Which of 11 crystals of four elements has a mean nearest-neighbour distance of 1.973 Å, within 0.020 Å? To answer this, we calculate the mean nearest-neighbour distance of one candidate after another with PBE in Quantum ESPRESSO.

For all candidates, the mean atomic mass is known in advance. The values are as follows.

```
candidate,structure,mean atomic mass (u)
LaCuSO,P-6m2,62.6
GaIn3As2P2,Cm,78.2
CaCdCo4O8,F-43m,36.9
ZrWMo2N4,P-3m1,65.4
MgCu3Se2S2,P3m1,54.6
HfAlN2F,P-6m2,50.5
Hf4AlNi4Sn,P4/m,109.4
AlGa5P2N4,Cm,41.1
Li2TiMoO6,R3,25.4
Hf6AlSiC4,P-6m2,97.8
Sc2CrFeO6,R3,29.4
```

Among crystals of four elements, a higher mean atomic mass has mostly gone together with a larger mean nearest-neighbour distance in earlier results. We use this tendency to choose among the candidates.

The first candidate is MgCu3Se2S2. Its mean nearest-neighbour distance comes out as 2.330 Å.

Too high a value calls for a lower mean atomic mass. The next candidate is Li2TiMoO6, at 25.4 u, and it yields 1.869 Å.

Joining the last two results by a straight line, we expect the target at a mean atomic mass of roughly 32.0 u. Among the candidates left, Sc2CrFeO6 (29.4 u) is nearest, and its result is 1.985 Å.

The result matches the target of 1.973 Å within the tolerance, so this is the crystal we were looking for.